Finding the biaxial strain in the (0001) plane that gives W2Mo2TeS7 (P3m1) the wanted volume per atom

We want the biaxial strain in the (0001) plane at which W2Mo2TeS7 (P3m1) has a volume per atom of 17.98 Å³, give or take 0.04 Å³. I used GFN1-xTB in tblite 0.8.0 to find it. At the moment the only settings I can compute are 0, +0.75, +1.5 and +2.25 %.

The first run, at +1.5 %, gives 17.84 Å³. Right now the value is too low. Since stretching a crystal usually gives it more volume, I moved to +2.25 %. The value there is 18.06 Å³. No setting meets the tolerance. +1.5 % and +2.25 % are neighbours, and the target of 17.98 Å³ falls between their results. Both miss it by too much. The nearest is +2.25 % at 18.06 Å³. Interpolating linearly, the target would be reached near +1.98 %.